Tuning the in-plane stress of WS2 (P6_3/mmc) by biaxial strain in the (0001) plane

The study seeks the biaxial strain in the (0001) plane at which WS2 (P6_3/mmc) has an in-plane stress of 2.789 GPa, within 0.600 GPa. We run vdW-DF-cx in SIESTA 5.4.2 to find it. Runs are available at -2, -1, +1 and +2 % and at no other setting.

We start at −2 % and obtain −6.482 GPa.

It is known that more stretching needs more tensile stress. As the present result is too low, the search continues with −1 % and finds −3.181 GPa.

A straight line through the last two runs reaches the target at about +0.8 %. The nearest available setting, +1 %, gives 2.848 GPa.

This falls inside the tolerance, and no further run is needed.